Which of the films that contain bismuth has the wanted ionisation energy

Among 14 films that contain bismuth, which one has an ionisation energy of 8.17 eV, within 0.10 eV? To answer this, we calculate the ionisation energy with PBEsol in GPAW, one candidate after another.

The table below gives the band gap of each candidate, taken from earlier calculations.

| candidate | crystal structure | film | band gap (eV) |
|---|---|---|---|
| Bi2TeO2(101) | – | 8 Å, Bi at the surface | 1.0 |
| NaBiTe2(11-20) | R3m | 7.9 Å | 1.0 |
| Bi3SbTe3S3(010) | Cm | 6.3 Å | 0.8 |
| LaBiO4(001) | C2/c | 6.2 Å | 0.9 |
| InBi(110) | zinc blende | 4.7 Å | 0.7 |
| Sr2Ca2Bi2O(100) | Imm2 | 4.8 Å | 0.6 |
| BiSI(010) | Pnma | 8.3 Å | 1.9 |
| CuBiS2(010) | Pnma | 7.8 Å | 0.5 |
| CsBiHF5(11-20) | – | 8 Å, H at the surface | 3.9 |
| AuBiO3(010) | Ama2 | 19.8 Å | 0.7 |
| KBiS2(11-20) | R-3m | 10.2 Å | 1.2 |
| Li3Bi(0001) | P6_3/mmc | 12.7 Å | 0.7 |
| Bi2Se3(010) | Pnma | 8.2 Å | 1.2 |
| Mg4GaBi(11-20) | R-3m | 4.7 Å | 0.2 |

The choice is guided by a trend. For films that contain bismuth, those with a larger band gap mostly show a higher ionisation energy. First, Sr2Ca2Bi2O(100) is calculated. Its ionisation energy is 2.64 eV. The value is too low. A larger band gap is called for, so CsBiHF5(11-20) comes next (3.9 eV). The result is 8.22 eV. With 8.22 eV for CsBiHF5(11-20), the target is met. The search is finished after two runs.